**Which biaxial strain in the (100) plane brings ScAlSi2O7 (C2) to the desired density**

Using SevenNet-l3i5 in SevenNet, I searched for the biaxial strain in the (100) plane at which the density of ScAlSi2O7 (C2) equals 3.38 g/cm³, within a tolerance of 0.01 g/cm³. Runs are possible only at the following settings: -1.5, -0.75, 0, +0.75 and +1.5 %.

A first run at -0.75 % gave a value of 3.41 g/cm³. It is known that stretching a crystal usually lowers its density. As the value was too high, the next run used 0 %, and the result was 3.38 g/cm³. As this is within the tolerance, no further runs were needed. The search took two runs in total.